We search among 11 crystals that contain tin for one with a mean nearest-neighbour distance of 2.6366 Å within 0.0300 Å, computing one candidate after the other with SevenNet-l3i5 in SevenNet 0.13.0. For each candidate, the mean atomic mass is already known:

| candidate | structure | mean atomic mass (u) |
|---|---|---|
| MgSnO3 | R-3 | 38.20 |
| Ca3SnN | Pm-3m | 50.59 |
| BaSrTiSnO6 | P4/mmm | 48.75 |
| SrSn2PbO6 | Pmn2_1 | 62.82 |
| HgSnPb4Se6 | P-3m1 | 135.16 |
| NaLaTiSnO6 | P4/mmm | 42.45 |
| Mn2Sn | P6_3/mmc | 76.20 |
| SnSeO5 | Pnma | 39.67 |
| Sc2SnPbO6 | P4/mmm | 51.18 |
| SnPbO3 | cubic perovskite | 74.78 |
| BaSn2PbS6 | P4/mmm | 77.43 |

Earlier results for crystals that contain tin show that those with a higher mean atomic mass mostly have a larger mean nearest-neighbour distance. We use this to guide the choice. The search begins with BaSn2PbS6 and obtains 2.7194 Å. That is too high, so we take a crystal with a lower mean atomic mass: SnPbO3, with 74.78 u. It gives 2.2338 Å. Since the value is too low, we choose Mn2Sn, with a higher mean atomic mass of 76.20 u, and obtain 2.6504 Å. With this the target 2.6366 Å is reached, and this crystal is our answer. The search uses three runs.